My aim was to find the biaxial strain in the (100) plane for which the density of Zn3P2 (P4_2/nmc) comes to 4.737 g/cm³ with an accuracy of 0.020 g/cm³. I did this with PET-OMat-S in UPET. My calculations are limited to the settings -3, 0, +1.5 and +3 %.

I began with a run at 0 %, which gave 4.550 g/cm³.

Because stretching a crystal usually lowers its density, and my value was too low, I tried -3 % next and obtained 4.726 g/cm³. The result is within the tolerance, which ended the search after two runs.